Finding the biaxial strain in the (001) plane that gives Al2Cu (C2/m) the wanted mean nearest-neighbour distance

This memo describes a search for the biaxial strain in the (001) plane at which Al2Cu (C2/m) has a mean nearest-neighbour distance of 2.6077 Å, within 0.0020 Å. Each run is a calculation with EAM in LAMMPS. Runs are possible at -1, -0.5, 0, +0.5 and +1 % and at no other setting.

We start at 0 %, which gives 2.5878 Å. The value so far is too low. Since stretching a crystal usually moves its atoms apart, the next run moves to +0.5 %, which gives 2.5997 Å. Drawing a straight line through the last two results gives about +0.84 % for the target. The closest setting that can be run is +1 %. It gives 2.6081 Å. The value falls within the tolerance of the target, which completes the search in three runs.